The aim is the strain along [0001] under uniaxial stress that brings the mean nearest-neighbour distance of SiC (P6_3mc) to 1.879 Å, within 0.001 Å. Calculations with Tersoff in LAMMPS answer this. The accessible settings are limited to -1.5, 0, +1.5 and +3 %.

We start at 0 %, which gives 1.871 Å. As stretching a crystal usually moves its atoms apart and the result so far is too low, the search moves to +3 %, giving 1.879 Å. The target of 1.879 Å is thus met within tolerance, after two runs.